On the strain along [100] under uniaxial stress required for a given volume per atom of GeO2 (rutile)

The aim is to find the strain along [100] under uniaxial stress at which the volume per atom of GeO2 (rutile) equals 9.454 Å³, within a tolerance of 0.004 Å³. The calculations use PBEsol in GPAW 26.7.0. The set of settings at which calculations were possible is limited to -1, 0, +1 and +2 %.

The search begins at 0 %, where the value obtained is 9.485 Å³. At this stage the result is too high. It is known that stretching a crystal usually gives it more volume, and the search therefore moves to -1 %. This setting gives 9.453 Å³.

The target is thus reached within the tolerance, and the search ends here. The runs, when interpolated, suggest that the value would equal 9.454 Å³ exactly at about -0.97 %.